The question is this. At which pressure does the mean nearest-neighbour distance of Cu6Pt (R-3m) reach 2.4950 Å, within 0.0020 Å? Calculations with PBEsol in VASP will answer it. The choice of setting is limited. A run can be made at 0, 2.5, 5 and 10 GPa only.

A first calculation at 0 GPa yields 2.5198 Å.
The current value is too high. We recall that pressure usually brings the atoms closer together. This points to 2.5 GPa as the next setting, and the calculation gives 2.5073 Å.
Drawing a straight line through the last two points, we expect the target near 5.0 GPa. The run at 5 GPa, the nearest setting, gives 2.4957 Å.
The result is close enough to 2.4950 Å. The search is complete after three runs.